This section searches 10 crystals that contain oxygen for a crystal with a maximum zone-centre phonon frequency without LO shift of 1054.4 cm⁻¹, allowing a deviation of 20.0 cm⁻¹. Calculations with r2SCAN in VASP 6.6.1 are carried out for one candidate after another.

Values of the mean nearest-neighbour distance for the candidates are known from earlier calculations and are collected below.

```
candidate  structure  mean nearest-neighbour distance (Å)
Fe3PO7           R3m                                1.737
ZrGeO4         I-4m2                                1.927
BeSO4            I-4                                1.492
KNO2            Imm2                                1.641
InAgO2          R-3m                                2.108
Y2TeO2        I4/mmm                                2.481
InCuO2          R-3m                                1.924
CaAlPO        P6_3mc                                2.052
Sr2TiNbO6     P4/mmm                                2.135
Sr2VO4        I4/mmm                                2.100
```

Among crystals that contain oxygen, a larger mean nearest-neighbour distance has mostly gone with a lower maximum zone-centre phonon frequency without LO shift in earlier results, and the search makes use of this.

The calculation for InCuO2, the first candidate, gives 669.4 cm⁻¹. The result lies below the target, so the search turns to BeSO4, whose mean nearest-neighbour distance of 1.492 Å is smaller. Its calculated value is 1107.0 cm⁻¹. From the last two results, a linear estimate puts the target at a mean nearest-neighbour distance of about 1.544 Å. The best match among the remaining candidates is KNO2, with 1.641 Å. It gives 1357.8 cm⁻¹. The value for KNO2 runs against the expected trend and lies further from the target. Other factors besides the mean nearest-neighbour distance play a part, and the search continues. Since the result is above the target, a crystal with a larger mean nearest-neighbour distance is chosen next. This is Fe3PO7, whose mean nearest-neighbour distance is 1.737 Å, and its result is 1046.8 cm⁻¹. That result is within the tolerance, so this is the crystal that was sought.